The search described here concerns the biaxial strain in the (0001) plane at which the electronic permittivity of HfAsI (P3m1) attains 11.7, allowing a deviation of 0.1. It relies on calculations with PBE+D3(BJ), run in VASP. Only the settings -2, -1, 0, +1 and +2 % are accessible to calculation.

An initial calculation at -1 % yields 12.7. The result lies above the target. Since one run alone does not show which way to go, a further calculation follows at -2 %. It yields 13.2. A straight line fitted to the last two values meets the target at approximately +1.0 %. The run at +1 %, the setting closest to this estimate, returns 11.9. The last step went in the right direction but not far enough. The next run is therefore made at +2 %, further along, and gives 11.6. With this result the target of 11.7 is met within the tolerance, and the search is complete. The exact target of 11.7 would, according to interpolation between the runs, be attained at about +1.67 %.